# Lattice parameter a of Ba2SrO3 (Cmcm) as a function of pressure

Sought here is the pressure at which Ba2SrO3 (Cmcm) attains a lattice parameter a of 10.88 Å, within 0.01 Å, as calculated with PBEsol in the unnamed code. At present, runs can be set up at 0, 1.5, 3, 4.5 and 6 GPa only.

The first run, at 0 GPa, gives 11.10 Å. Because pressure usually shortens the lattice parameters, a value that is too high calls for a move toward 1.5 GPa. The run there gives 11.03 Å. The last two runs, joined by a straight line, point to about 4.7 GPa. Taking the nearest setting, 4.5 GPa, gives 10.92 Å. According to a straight line through the last two runs, about 5.6 GPa should meet the target. The run at 6 GPa, the closest setting, gives 10.86 Å. The search ends without a match. Between 4.5 GPa and 6 GPa, which are neighbours among the available settings, the target of 10.88 Å is bracketed, yet both results miss the tolerance. The nearer one belongs to 6 GPa (10.86 Å), and linear interpolation puts the target at about 5.5 GPa.